This section determines, by MACE-MPA-0 calculations in MACE 0.3.16, the share of Ge replaced by Si that brings the volume per atom of Ge2CSO (Cc) to 15.958 Å³ with a tolerance of 0.090 Å³. Calculations can be run only at the following settings: 0, 25, 50, 75 and 100 %.

Starting at 75 % yields 16.628 Å³.

The value is too high. With only one point there is no indication of direction, so a second run follows at 100 %, giving 15.945 Å³.

This falls within tolerance, so the search is complete after two runs.